Here we search for the pressure that gives GeBiSbSe4 (I-4m2) a volume per atom of 23.4 Å³, with a tolerance of 0.1 Å³, by running PBEsol calculations in GPAW 26.7.0. Runs are available at 0, 2, 4 and 8 GPa and at no other settings.

A first calculation at 0 GPa yields 26.2 Å³. The result is too high, and pressure lowers the volume per atom. Following that, we choose 2 GPa for the next run and obtain 25.4 Å³.

Drawing a straight line through the last two results, we expect the target near 7.0 GPa. We run at 8 GPa, the closest setting we can use, and get 23.4 Å³. We are now close enough to the target of 23.4 Å³, and the search is complete after three runs.